To find the pressure for which the minimum optical phonon frequency of TaNbC2 (P-6m2) is 220.4 cm⁻¹ (within 0.6 cm⁻¹), I ran a series of PBE calculations in CP2K. Only 0, 5, 10 and 20 GPa can be used as settings.

The first run, at 0 GPa, gives 208.0 cm⁻¹.
The value from the first run, taken at an end of the range, was too low. The settings left to try all lie on the same side of it. Of these, 5 GPa is next, with a result of 211.5 cm⁻¹.
A linear estimate from the last two points gives about 17.7 GPa, so I chose the nearest available setting, 20 GPa. This yields 220.2 cm⁻¹.
This falls within the tolerance, which ends the search after three runs.